**Setting the linear thermal expansion coefficient at 300 K of Nb (bcc) through adjustment of the share of Nb replaced by W**

The aim is to find the share of Nb replaced by W at which the linear thermal expansion coefficient at 300 K of Nb (bcc) reaches 7.3 ×10⁻⁶/K, to within 0.2 ×10⁻⁶/K. This is answered with PBEsol calculations in VASP. Only the settings 0, 25, 50, 75 and 100 % are available for these runs.

At 50 %, the starting point, the result is 5.4 ×10⁻⁶/K.
Too low so far. A second run, needed to establish the direction, is made at 100 % and returns 4.4 ×10⁻⁶/K.
Reversing direction after a step the wrong way, a run at 0 % gives 7.4 ×10⁻⁶/K.
The target is reached to within tolerance, and the search ends.
Interpolation between the results puts the setting for exactly 7.3 ×10⁻⁶/K at approximately 2.5 %.